A survey of crystals that contain barium for a chosen maximum zone-centre phonon frequency without LO shift

Which of 13 crystals that contain barium has a maximum zone-centre phonon frequency without LO shift of 136.07 cm⁻¹, within 30.00 cm⁻¹? The maximum zone-centre phonon frequency without LO shift is determined for one candidate at a time with VASP 6.6.1 using PBEsol. For each of the candidates, the volume per atom has already been calculated in earlier work, and these values are collected in the table below.

```
candidate     structure  volume per atom (Å³)
BaTiS3              R3m                21.843
BaSrSb4O12         P2/m                15.257
BaCuSF           P4/nmm                18.236
BaSrCl4          P4/mmm                29.778
BaH2               Pnma                17.828
BaGe2         CdI2 type                26.897
BaS         zinc blende                41.707
BaWO4            I4_1/a                16.448
Ba2AuAs         Heusler                30.078
Ba2TiSnO6          P4mm                13.515
Ba2TaAlO6         Fm-3m                12.638
BaSrF4           P4/nmm                17.566
BaAgBi         P6_3/mmc                31.923
```

Earlier results for crystals that contain barium show that those with a larger volume per atom mostly have a lower maximum zone-centre phonon frequency without LO shift, and this trend guided the choice of candidates.

Calculated first, BaGe2 has a maximum zone-centre phonon frequency without LO shift of 213.53 cm⁻¹. Too high a result leads next to BaSrCl4, whose volume per atom of 29.778 Å³ is larger, and the calculation gives 199.70 cm⁻¹. Because the last value is too high, BaAgBi is chosen next for its larger volume per atom of 31.923 Å³, yielding 129.67 cm⁻¹. The crystal thus satisfies the requirement, and the search concluded after three runs.